This entry tracks a search for the share of Mo replaced by Mn that brings the lattice parameter b of TaMo (Cmmm) to 4.612 Å, within 0.001 Å, using PET-MAD-S 1.6 calculations in UPET. Calculations are available only at the following settings: 0, 6.25, 12.5 and 25 %.

The first run, at 6.25 %, gives 4.607 Å. That is too low, and one run alone does not show which way to move, so a second run was made at 25 %. It gives 4.586 Å. A straight-line estimate through the last two runs lands at about 1.8 %. Since 0 % is the nearest available setting, that was run next, giving 4.612 Å. That is close enough to the target of 4.612 Å, and the search ends.